Goal: find the strain along [110] under uniaxial stress that brings the density of AlRu (CsCl type) to 8.129 g/cm³ within 0.006 g/cm³, using PBEsol calculations in Quantum ESPRESSO. The settings open to me are -1.6, -0.8, 0, +0.8 and +1.6 %. Nothing in between can be run.

A first calculation at 0 % yields 8.072 g/cm³. Status: the value is too low. From physics, stretching a crystal usually lowers its density. I therefore ran −1.6 % next, which returned 8.132 g/cm³. This is close enough to the target of 8.129 g/cm³, and the search ends after two runs. An interpolation between the runs puts the exact value of 8.129 g/cm³ at about −1.520 %.